Selecting from crystals of space group I4mm by volume per atom

Which of 15 crystals of space group I4mm has a volume per atom of 22.9 Å³? A deviation of up to 0.9 Å³ is accepted. The volume per atom is computed with PBE in VASP 6.6.1, for one crystal after another.

Each candidate's mean atomic mass is available before the search starts. The values are as follows.

| candidate | mean atomic mass (u) |
|---|---|
| Al | 26.98 |
| LiBr | 43.42 |
| NbAs | 83.91 |
| SnTe | 123.16 |
| Bi2TeO4 | 87.08 |
| AgCl | 71.66 |
| LaIrSi3 | 83.08 |
| SiN | 21.05 |
| LiCl | 21.20 |
| NbTlTe4 | 134.61 |
| SrCl2 | 52.84 |
| KTaO3 | 53.61 |
| TiAl3 | 32.20 |
| InP | 72.90 |
| LiF | 12.97 |

Earlier results for crystals of space group I4mm show that those with a higher mean atomic mass mostly have a larger volume per atom. This guides the choice of candidates.

Candidate one is TiAl3. It yields 15.9 Å³.

The value falls short of the target. A crystal with a higher mean atomic mass is chosen next: InP, at 72.90 u. It gives 22.9 Å³.

This is the crystal the search was looking for. It was found after two runs.